### Search over number of layers for the target band gap of AuBr (P4_2/ncm)

Objective: find the number of layers at which the band gap of AuBr (P4_2/ncm) reaches 1.939 eV, within 0.020 eV. Method: PBE+D3(BJ) calculations in VASP. Only the settings 1, 2, 3 and 5 layers can be run.

The first run, at 2 layers, gives 1.679 eV. With the value too low and no direction yet known, the next setting is 5 layers. Result: 1.552 eV.

The result moved away from the target, so the search reverses to 1 layer, which gives 1.949 eV. The target of 1.939 eV is met within tolerance, and the search stops here.